To determine at which pressure the mean nearest-neighbour distance of Sr2ZrNbO6 (P4/mmm) comes to 2.1412 Å (within 0.0030 Å), we performed a series of PBEsol calculations with VASP 6.6.1. Runs can be carried out only at 0, 5, 10 and 15 GPa, with no intermediate settings.

At 0 GPa, the initial run returns 2.1927 Å. With the current value too high, the choice of the next setting follows from the fact that pressure usually brings the atoms closer together. Accordingly, 5 GPa is calculated next and yields 2.1741 Å.

According to a linear estimate from the last two runs, the target is reached at about 13.8 GPa. At 15 GPa, the closest available setting, we find 2.1424 Å. Since this is within the tolerance, the search is complete after three runs.

A full record of these runs, arranged in the order in which they were performed, is given in the table that follows.

```
pressure (GPa)  mean nearest-neighbour distance (Å)
0                                            2.1927
5                                            2.1741
15                                           2.1424
```